### Biaxial strain in the (100) plane and the band gap of Al2SiO5 (Pnma)

The search described here concerns the biaxial strain in the (100) plane at which the band gap of Al2SiO5 (Pnma) attains 5.141 eV, allowing a deviation of 0.030 eV. It relies on calculations with PBEsol, run in VASP 6.6.1. Results can be obtained at -3, -1.5, 0, +1.5 and +3 %, and at no other settings.

The starting point is 0 %, which gives 4.989 eV.

The result lies below the target. Since one run alone does not show which way to go, a further calculation follows at +1.5 %. It yields 4.826 eV.

Drawing a straight line through the two most recent runs gives an estimate of about -1.4 %. Of the available settings, -1.5 % lies nearest, and the run there gives 5.124 eV.

The value falls within the accepted tolerance, which brings the search to an end after three runs.

For reference, the runs are tabulated below in the order of their execution.

```
strain (%),band gap (eV)
0,4.989
1.5,4.826
-1.5,5.124
```